Search over 10 crystals that contain selenium for a minimum direct gap of 1.67 eV within 0.07 eV. Method: SCAN in GPAW, one candidate per run. Each structure was first relaxed with r2SCAN. Already available for all candidates is the mean atomic mass:

```
candidate           mean atomic mass (u)
Li2HgSiSe4 (I-42m)                  69.8
Cd2HgSe3 (P3m1)                    110.4
Mg2AlCuSe4 (I-42m)                  56.9
Zn3SeS2 (P3m1)                      56.5
Ta3VSe10 (Amm2)                     98.8
NbCu3Se4 (I-42m)                    74.9
ZnHg3SeS3 (Pm)                     105.3
MgCdSe2 (P3m1)                      73.7
HfTiSe4 (P2_1/m)                    90.4
Ge7Te6Se (R3)                       96.6
```

In earlier results for crystals that contain selenium, mean atomic masses and minimum direct gaps mostly move in opposite directions, a higher mean atomic mass going with a smaller minimum direct gap. This guides the choice.

For Cd2HgSe3, tried first, the minimum direct gap comes out at 0.18 eV.

Below the target, so a lower mean atomic mass is needed: Li2HgSiSe4, at 69.8 u, gives 1.70 eV.

This crystal is therefore the answer, found after two runs.